For YCl3 (P6_3/m), the question was which pressure would bring the minimum direct gap to 4.51 eV, within 0.01 eV. Runs with rSCAN in Quantum ESPRESSO were made to settle it. All crystal structures had been relaxed beforehand with r2SCAN. Only 0, 1, 2 and 3 GPa were open to calculation, so the answer had to be chosen from among these values.

The search started with a run at 1 GPa, which gave 4.62 eV. The value was too high. Since one run could not tell us the direction, we tried 3 GPa next and obtained 4.71 eV. That step moved away from the target, so we turned to 0 GPa, on the other side, and obtained 4.51 eV. This was within the tolerance of the target, and the search ended after three runs.